So here's the problem: of 13 crystals that contain arsenic, which one has a density of 6.05 g/cm³, to within 0.08 g/cm³? We'll compute the density one candidate at a time, with PBE+D3(BJ) in SIESTA.

For each candidate the mean atomic mass is already available, as listed below.

```json
[
  {"candidate": "Ga2AsN (P-4m2)", "mean atomic mass (u)": 57.1},
  {"candidate": "Sb3AsTe3Se3 (Cm)", "mean atomic mass (u)": 106.0},
  {"candidate": "Al3As2N (I-4m2)", "mean atomic mass (u)": 40.8},
  {"candidate": "In3SbAsP (Cm)", "mean atomic mass (u)": 95.4},
  {"candidate": "AlGa3As2P2 (Cm)", "mean atomic mass (u)": 56.0},
  {"candidate": "Ga4SbAsP2 (P-42m)", "mean atomic mass (u)": 67.2},
  {"candidate": "Al2In3Bi2As3 (R3m)", "mean atomic mass (u)": 104.1},
  {"candidate": "Ga3InAs4 (Cm)", "mean atomic mass (u)": 78.0},
  {"candidate": "Al6Sb3As2P (P31m)", "mean atomic mass (u)": 59.0},
  {"candidate": "Al3AsP2 (Imm2)", "mean atomic mass (u)": 36.3},
  {"candidate": "GaInAsP (I2_12_12_1)", "mean atomic mass (u)": 72.6},
  {"candidate": "GaIn3Sb2As2 (Pmm2)", "mean atomic mass (u)": 100.9},
  {"candidate": "Ga2InSbAs2 (P3m1)", "mean atomic mass (u)": 87.6}
]
```

So for crystals that contain arsenic, the earlier results suggest a rule: when the mean atomic mass is higher, the density is mostly higher too. We use that to pick candidates.

So we try Ga2InSbAs2 first, and the density is 5.32 g/cm³. We're under the target, so the next candidate should have a higher mean atomic mass. Sb3AsTe3Se3 has 106.0 u, and it comes out at 6.09 g/cm³. This is close enough to the target of 6.05 g/cm³, so the search can stop with this crystal.